Runs with MACE-MPA-0 in MACE 0.3.16 are used to find the share of W replaced by Zr at which W3Mo (Cmmm) has a lattice parameter c of 18.055 Å, to within 0.030 Å. Calculations are available only at the following settings: 0, 4.17, 8.33 and 16.67 %.

The search begins at 16.67 %, which gives 18.137 Å.
With the first value too high at an end of the available range, all remaining settings lie on one side of it. Next comes 8.33 %, at which the result is 18.006 Å.
No setting meets the tolerance. The neighbouring settings 8.33 % and 16.67 % give results on either side of the target of 18.055 Å, but neither is close enough. The nearer is 8.33 %, at 18.006 Å, and linear interpolation between the two places the target at about 11.4 %.